One candidate at a time, calculations with PET-MAD-S 1.6 in UPET determine the Young's modulus until one of 8 crystals of space group Ima2 gives 384 GPa within 10 GPa.

For each candidate, the mean nearest-neighbour distance is already known from earlier calculations:

```
candidate    mean nearest-neighbour distance (Å)
GaBP2                                       2.08
AlIn3SbAsP2                                 2.51
Al2AsP                                      2.40
AlGa2InSb4                                  2.69
GaInSb2                                     2.71
CdCuGe                                      2.63
W5Si2Ge                                     2.52
B2PN                                        1.70
```

For crystals of space group Ima2, earlier results link a larger mean nearest-neighbour distance to a lower Young's modulus in most cases. The choice of the next candidate follows this trend.

Starting with CdCuGe, the search obtains 58 GPa.

The result falls short of the target. The search moves to a smaller mean nearest-neighbour distance and takes B2PN (1.70 Å), which gives 377 GPa.

This crystal is the one the search looks for, so the search stops here.